The Fermi velocity of crystals with the half-Heusler structure and a search for a chosen value

This search asks which of 11 crystals with the half-Heusler structure reaches a Fermi velocity of 2.0 ×10⁵ m/s, within 0.3 ×10⁵ m/s. We use LDA in GPAW 26.7.0 and calculate one candidate at a time. For each candidate we already know the mean atomic mass, as the following table shows.

\begin{tabular}{lr}
\hline
candidate & mean atomic mass (u) \\
\hline
InAuGe & 128.14 \\
MgAuSn & 113.33 \\
MgNiSb & 68.25 \\
NiPtSi & 93.95 \\
TiRuSb & 90.23 \\
InCuGe & 83.67 \\
CoMoSi & 60.99 \\
NiMoSi & 60.91 \\
ZrRuSb & 104.68 \\
VNiSi & 45.91 \\
MgAgSn & 83.63 \\
\hline
\end{tabular}

Our choice was guided by earlier results for crystals with the half-Heusler structure, which show that those with a higher mean atomic mass mostly also have a higher Fermi velocity.

The first candidate is InCuGe, and its Fermi velocity comes out as 9.5 ×10⁵ m/s.

The result is above the target. Following the rule of thumb, we turn to a lower mean atomic mass and try NiMoSi (60.91 u), which gives 1.9 ×10⁵ m/s.

This crystal fulfils the target of 2.0 ×10⁵ m/s. It is the one we were looking for, found after two runs.